For SiGe (wurtzite), we search for the strain along [11-20] under uniaxial stress that gives a density of 3.876 g/cm³ within 0.008 g/cm³. The runs use PBE in VASP. Calculations are available only at -4.5, -3, -1.5 and 0 %.

We start at 0 %. This gives 3.822 g/cm³.

The value so far is too low. Since stretching a crystal usually lowers its density, the next run uses -3 %. It gives 3.901 g/cm³.

A straight line through the last two runs reaches the target at about -2.1 %. The nearest available setting is -1.5 %. It gives 3.861 g/cm³.

Results for -3 % and -1.5 % enclose the target of 3.876 g/cm³. These settings are neighbours, and both miss the tolerance. The best result is 3.861 g/cm³, for -1.5 %. Interpolating linearly gives an estimate of about -2.1 %.